In this part I wanted to find out at which share of Cd replaced by Mg the lattice parameter a of CdSe (zinc blende) reaches 6.140 Å, within 0.010 Å. To answer this I ran calculations with PET-OMat-S in UPET. Runs were possible only at 0, 33.3, 50, 83.3 and 100 %, so I had to choose from these values.

At 50 %, where I began, the value came out as 6.099 Å.

The value was below the target, but with only one run I did not know in which direction to change the setting. I therefore tried 0 % next and got 6.208 Å.

I drew a straight line through my last two results, which crosses the target near 31 %. The nearest setting available was 33.3 %, giving 6.134 Å.

That is close enough to the target of 6.140 Å, and the search ended after three runs.